# Crystals that contain germanium screened for a target formation energy

The goal is a formation energy of -2.618 eV/atom, within 0.100 eV/atom, and the candidates are 14 crystals that contain germanium. Calculations with SevenNet-0 in SevenNet 0.13.0 are done for one candidate at a time.

The table below lists the volume per atom of every candidate, taken from earlier calculations.

```json
[
  {"candidate": "GeS (rock salt)", "volume per atom (Å³)": 20.214},
  {"candidate": "Si3GeO8 (C2)", "volume per atom (Å³)": 15.363},
  {"candidate": "SiGeSn2N4 (Pma2)", "volume per atom (Å³)": 13.796},
  {"candidate": "CoNiSiGe (Pmm2)", "volume per atom (Å³)": 12.256},
  {"candidate": "Hf2GeO6 (P-3m1)", "volume per atom (Å³)": 10.409},
  {"candidate": "CoPd3Si2Ge2 (Pm)", "volume per atom (Å³)": 15.017},
  {"candidate": "Mg2SiGeAs4 (I-4)", "volume per atom (Å³)": 24.798},
  {"candidate": "Zr3Cu4Ge2 (P-62m)", "volume per atom (Å³)": 16.127},
  {"candidate": "GePbSe4 (Cmmm)", "volume per atom (Å³)": 28.763},
  {"candidate": "LaPd2Ge2 (I4/mmm)", "volume per atom (Å³)": 19.865},
  {"candidate": "Hf3Ge3N8 (R3)", "volume per atom (Å³)": 13.682},
  {"candidate": "Si3GeN4O2 (P1)", "volume per atom (Å³)": 12.642},
  {"candidate": "GeSnN2 (P2_1/c)", "volume per atom (Å³)": 16.738},
  {"candidate": "GeSnPbC (P3m1)", "volume per atom (Å³)": 22.499}
]
```

Earlier results for crystals that contain germanium show that those with a larger volume per atom mostly have a higher formation energy. This guides the choice of candidates.

The first candidate is GeS, and its formation energy comes out at -0.145 eV/atom. That is too high. A candidate with a smaller volume per atom is needed, so Hf2GeO6 (10.409 Å³) comes next and gives -2.678 eV/atom. This crystal meets the requirement, and the search ends here.